We determine the biaxial strain in the (001) plane for which the mean nearest-neighbour distance of C (diamond) equals 1.5290 Å within 0.0010 Å, and we do so by running AIREBO calculations in LAMMPS 22 Jul 2025. Our runs are limited to the settings -1.6, -0.8, 0, +0.8 and +1.6 %.

At +1.6 %, our first run yields 1.5546 Å. The current value is too high, and stretching a crystal usually moves its atoms apart. The next setting is therefore +0.8 %. It returns 1.5474 Å. The last two runs suggest, by a straight line, that the target lies at about -1.24 %. We therefore run at -1.6 %, the closest available choice, and get 1.5259 Å. Because one result at -1.6 % and one at +0.8 % enclose the target, we place the next run at 0 %, between them, which gives 1.5401 Å. Since the results at -1.6 % and 0 % bracket the target, we choose -0.8 %, which lies between them, and obtain 1.5329 Å. The search ends here without a setting that works. Between -1.6 % and -0.8 % the result crosses 1.5290 Å, but both values fall outside the tolerance. Of the two, -1.6 % comes closest with 1.5259 Å. A straight line between them hits the target at roughly -1.25 %.